**Finding the pressure that gives CoAg (R-3m) the wanted change in volume per atom**

Here we search for the pressure that gives CoAg (R-3m) a change in volume per atom of −5.59 %, within 0.20 %. Each run is a calculation with MACE-MPA-0 in MACE 0.3.16. We can only run the calculations at the following settings: 3, 6, 9 and 12 GPa. Values in between are not available.

For a start, we try 6 GPa, which gives −3.96 %. This value is above the target. With only one run, we cannot yet tell which direction helps, so we try 12 GPa next and get −7.04 %.

With a straight line through the two latest results, we expect the target near 9.2 GPa. The nearest setting we have is 9 GPa, and there we get −5.59 %. This result is within the tolerance, and we are done after three runs.